Dependence of the mean nearest-neighbour distance of Na2CO3 (P6_3/mmc) on biaxial strain in the (0001) plane

Using BEEF-vdW in VASP, we search for the biaxial strain in the (0001) plane at which Na2CO3 (P6_3/mmc) has a mean nearest-neighbour distance of 1.6992 Å, to within 0.0006 Å. Calculations are available only at -1.5, -1, -0.5 and 0 %.

At 0 %, the first calculation yields 1.7028 Å. It is known that stretching a crystal usually moves its atoms apart. As the result was too high, the search moved to −0.5 % and obtained 1.6990 Å.

This value falls within the tolerance, and no further runs are needed. By interpolating between the runs, we estimate that exactly 1.6992 Å corresponds to about −0.474 %.